The target is an electron affinity of 3.52 eV for Zn2SeS (P3m1), with a tolerance of 0.02 eV. We vary the thickness of a film with (11-20) faces and compute each setting with PBEsol in the unnamed plane-wave code. Runs are possible only at 3.9, 5.8, 7.8 and 9.7 Å, and the search therefore stays within this set.

We begin with a run at 3.9 Å. It gives 3.19 eV. With the first setting at the edge of the range and its value too low, the search has only one direction to go. It proceeds to 5.8 Å, which gives 3.52 eV. The value falls within the tolerance. We stop the search.